### Selection by mean nearest-neighbour distance from crystals of three elements

This section searches 10 crystals of three elements for a mean nearest-neighbour distance of 2.6632 Å ± 0.0300 Å. Calculations use MACE-MPA-0+D3(BJ) in MACE, one candidate at a time. Mean atomic mass of the candidates, known in advance:

```
candidate,structure,mean atomic mass (u)
Y2CdSe4,P3m1,86.6
HfTeSe,P2/m,128.4
LiGaSi,half-Heusler,34.9
Al4GeO8,C2/m,23.7
ZrTi2S6,P-3m1,42.1
Al2CdS4,spinel,42.1
TaVO5,I4mm,44.6
GaInN2,Cm,53.1
SrHfO3,Cmcm,62.8
Al2TeO6,P4_2/mnm,30.8
```

The choice of the next candidate follows a trend seen in earlier results for crystals of three elements: a higher mean atomic mass mostly comes with a larger mean nearest-neighbour distance.

For SrHfO3, the first candidate, the calculation gives 2.1831 Å. This is too low, so a crystal with a higher mean atomic mass is next: Y2CdSe4, with 86.6 u. It gives 2.6557 Å. This crystal is the one that was looked for.